We look for a crystal among 13 films with (110) faces that contain iridium whose surface energy is 2.1 J/m², within 0.1 J/m². The surface energy is calculated with MACE-MPA-0, using MACE, for one candidate after the other.

From earlier calculations, the candidates have the following values of mean nearest-neighbour distance.

```
candidate       crystal structure    film  mean nearest-neighbour distance (Å)
Ni2CuIr(110)                 Pmmm   4.2 Å                                2.518
TiIrSi2(110)               Pmc2_1   8.9 Å                                2.417
NiIrSiGe(110)                Pmm2   9.1 Å                                2.411
CuIr(110)                  P4/mmm  11.3 Å                                2.600
AlIr(110)               CsCl type   8.4 Å                                2.567
IrRu(110)                  P4/mmm   9.5 Å                                2.629
Co3IrRu(110)                 I4mm   5.5 Å                                2.456
Ni2AuIr(110)                 Pmmm   4.3 Å                                2.544
Sc2PtIr(110)               P4/mmm   6.8 Å                                2.753
NiIrSi2(110)                 Pmm2   8.9 Å                                2.347
IrSnO4(110)                I4_1md   6.9 Å                                1.986
VIr(110)                   P4/mmm  11.5 Å                                2.647
Al3NiCuIr(110)               P4mm   4.2 Å                                2.490
```

Earlier results for films with (110) faces that contain iridium show that those with a larger mean nearest-neighbour distance mostly have a higher surface energy. We use this to guide the choice of the next candidate.

The search starts with TiIrSi2(110), which gives 1.1 J/m². The value falls short of the target, so we go to a larger mean nearest-neighbour distance. For VIr(110) (mean nearest-neighbour distance 2.647 Å), the result is 2.9 J/m². Drawing a straight line through the previous two points, the target should be near a mean nearest-neighbour distance of 2.545 Å. The nearest remaining candidate is Ni2AuIr(110), at 2.544 Å, which gives 1.5 J/m². From a linear estimate, a mean nearest-neighbour distance of about 2.588 Å should hit the target. Of the remaining crystals, CuIr(110) is closest at 2.600 Å, and its result is 1.9 J/m². The linear estimate from the last two results is a mean nearest-neighbour distance of about 2.628 Å. The closest remaining candidate is IrRu(110), with 2.629 Å, and it yields 2.9 J/m². After five runs, the search ends without a match. From the results so far and the rule that guided the search, the crystal we are looking for should have a mean nearest-neighbour distance between 2.600 Å and 2.629 Å. However, none of the untried candidates falls in that range. The closest result was that of CuIr(110), at 1.9 J/m².